Which of the crystals that contain magnesium has the wanted Young's modulus

The task is to find, among 11 crystals that contain magnesium, one with a Young's modulus of 79 GPa, give or take 8 GPa. Each candidate is calculated in turn with MACE-MPA-0 in MACE.

The formation energy of every candidate is known from previous calculations. Here they are.

```
candidate,formation energy (eV/atom)
Mg2Co3Cu3C2 (P-4m2),0.098
MgZnO2 (P-6m2),-2.147
Mg2Zn3O5 (Cm),-2.043
Mg5HgO6 (P2/m),-2.331
RbMg4As2P (P4/mmm),-0.622
Mg3PbTe2Se2 (Cm),-0.864
SrMgTi2O6 (Fm-3m),-2.971
LaMg2SbO6 (R-3),-2.570
MgZn3Cd4O8 (P1),-1.490
Mg3ZnO4 (Cmmm),-2.488
MgPbSe2 (R-3m),-0.871
```

In earlier results for crystals that contain magnesium, those with a higher formation energy mostly had a lower Young's modulus. This rule shapes which candidate comes next. First up is MgPbSe2, with a result of 68 GPa. That is too low, so the next candidate should have a lower formation energy. The choice is MgZn3Cd4O8, whose formation energy is -1.490 eV/atom. It gives 77 GPa. This crystal matches 79 GPa closely enough. The search is over.